For AlIn3B2N6 (Cm), the density is to be brought to 6.18 g/cm³, within 0.02 g/cm³, by varying the pressure. Calculations with PBEsol in VASP supply the values. No setting other than 0, 2.5, 5 and 10 GPa is available for a run.

The search begins at 2.5 GPa, which gives 6.08 g/cm³. So far the result is too low. It is known that pressure raises the density. The search therefore moves to 10 GPa, which gives 6.32 g/cm³. A linear estimate from the last two results puts the target near 5.6 GPa. The closest setting available, 5 GPa, gives 6.17 g/cm³. The target was 6.18 g/cm³. This result is within the tolerance, so no further run is needed.